Among 11 crystals that contain indium, a crystal with a band gap of 1.05 eV, within 0.05 eV, was sought. Candidates were calculated one after another using SCAN in GPAW. The crystal structures had been relaxed with r2SCAN+D3(BJ) before these calculations.

Values of mean atomic mass, available in advance for all candidates, are listed here.

```
candidate          mean atomic mass (u)
Ga3InS4 (P3m1)                       57
ScInSe3 (P3m1)                       79
GaInS2 (R3m)                         62
ScInS3 (P3m1)                        51
ScInTe3 (P3m1)                      109
Ga2In2SeS3 (Cm)                      68
GaInS2 (P3m1)                        62
InSe (P6_3mc)                        97
InTe (P-6m2)                        121
GaIn3Se4 (Pm)                        91
GaIn3Se2S2 (P3m1)                    80
```

For crystals that contain indium, earlier results indicated that band gap mostly fell as mean atomic mass rose, with a higher mean atomic mass giving a smaller band gap. Candidates were chosen accordingly.

1. The first candidate was Ga3InS4, with a band gap of 1.70 eV.
2. The value was too high. The search moved to a higher mean atomic mass with InSe (97 u), which gave 0.71 eV.
3. The last two results, joined by a straight line, suggested a mean atomic mass of about 83 u. The next run was therefore for GaIn3Se2S2, at 80 u, and gave 1.02 eV.

The tolerance was met with this crystal, and the search ended.